For Ta2O5 (Pmmn), the density depends on the biaxial strain in the (100) plane. Runs with PBEsol in VASP 6.6.1 are used to find where it equals 7.671 g/cm³, within 0.020 g/cm³. Only the settings -2, -1, 0, +1 and +2 % can be computed.

We begin at 0 %. The result is 7.584 g/cm³. The current value is too low. Since stretching a crystal usually lowers its density, the setting should move accordingly. The next run uses -2 %. Its value is 7.788 g/cm³. A linear estimate from the last two runs puts the target near -0.9 %. We run at -1 %, the closest available setting, and obtain 7.684 g/cm³. This value is close enough to the target of 7.671 g/cm³. No further run is needed.